Among 12 crystals that contain molybdenum, we seek one whose formation energy is -1.11 eV/atom, to within 0.02 eV/atom. Each candidate is calculated in turn with PBE+D3(BJ), using GPAW. The mean atomic mass of each candidate is already known and is listed below.

| candidate | mean atomic mass (u) |
|---|---|
| Hf2MoS6 (C2/m) | 72 |
| Zr2WMoS8 (P3m1) | 60 |
| ReMo3TeS7 (Cm) | 69 |
| Mo4Te3Se5 (Pm) | 97 |
| TaMo2SnSe4S4 (P3m1) | 78 |
| Mo4SeS7 (P3m1) | 57 |
| HfTiMo2Te4S4 (P3m1) | 88 |
| W2MoS6 (Cm) | 73 |
| ReMo3Se3S5 (P3m1) | 73 |
| Zr2MoSnS8 (P3m1) | 54 |
| NbMoS4 (C2/m) | 53 |
| Mo4Se3S5 (P3m1) | 65 |

The choice is guided by a tendency seen in earlier results for crystals that contain molybdenum: a higher mean atomic mass mostly goes with a higher formation energy.

1. The first candidate is W2MoS6. Its formation energy comes out as -0.98 eV/atom.
2. Too high a value calls for a lower mean atomic mass. The next candidate is Mo4Se3S5, at 65 u, and it yields -0.88 eV/atom.
3. The result for Mo4Se3S5 has moved away from the target, contrary to the rule of thumb. Evidently the mean atomic mass is not all that determines the outcome. The search continues. Since the value is too high, the next candidate should have a lower mean atomic mass. We choose NbMoS4 (53 u), which gives -1.09 eV/atom.

This meets the requirement, and the search is complete after three runs.